## Search among crystals of three elements for a target formation energy

It is to be determined which of 9 crystals of three elements reaches a formation energy of -2.306 eV/atom, with a tolerance of 0.090 eV/atom. The calculations are run one candidate at a time in VASP 6.6.1, with PBE.

For reference, mean nearest-neighbour distance is listed below for all candidates, taken from calculations made earlier.

| candidate | mean nearest-neighbour distance (Å) |
|---|---|
| NiPdGe (P-62m) | 2.451 |
| CeSnO4 (I4_1/amd) | 2.020 |
| Hg4Te3Se (R3m) | 2.818 |
| InAu2Sb2 (I4/mmm) | 2.977 |
| Ca2ZnSn (Amm2) | 3.042 |
| ZrSiO4 (Cmmm) | 1.867 |
| ScNiSi (Pnma) | 2.482 |
| NiPtSi2 (Pmc2_1) | 2.339 |
| Co21Ni2B6 (Fm-3m) | 2.107 |

For crystals of three elements, earlier results indicate that the formation energy is mostly higher when the mean nearest-neighbour distance is larger. This trend was applied when selecting candidates. The first candidate is NiPdGe, for which -0.419 eV/atom is obtained. With the result above the target, ZrSiO4 is calculated next, as its mean nearest-neighbour distance of 1.867 Å is smaller. This yields -2.830 eV/atom. The linear estimate from the last two results is a mean nearest-neighbour distance of about 1.994 Å. The remaining candidate nearest to that is CeSnO4, at 2.020 Å, and it gave -2.333 eV/atom. The search is complete at this point. The crystal sought is this one, found after three runs.